## Tuning the lattice parameter c of CrPCl (P-6m2) by pressure

At which pressure does CrPCl (P-6m2) have a lattice parameter c of 11.145 Å, to within 0.030 Å? We address this with rev-vdW-DF2 calculations in VASP 6.6.1. The set of possible settings was limited to 0, 1, 2 and 4 GPa.

Run one is at 0 GPa, with a result of 11.543 Å. The value obtained so far is too high. Since pressure usually shortens the lattice parameters, the search moves to 1 GPa. This run gives 11.314 Å.

A straight line through the last two runs reaches the target at about 1.7 GPa. The nearest available setting is 2 GPa. It gives 11.149 Å. The result is within the tolerance. No further runs are needed.